We want the biaxial strain in the (001) plane at which Zr3HfO8 (Amm2) has a mean nearest-neighbour distance of 2.0597 Å, to within 0.0007 Å. To find it we run PBE in VASP 6.6.1 at several settings. Calculations can be done at -1.5, -1, -0.5 and 0 %, and at no other setting.

Starting point: -1 %, which gives 2.0644 Å. The current result is too high. It helps to recall that stretching a crystal usually moves its atoms apart. Following that, we moved to -1.5 %, with a result of 2.0594 Å. That is within the tolerance, so the search ends here. For exactly 2.0597 Å, interpolation between the runs gives about -1.470 %.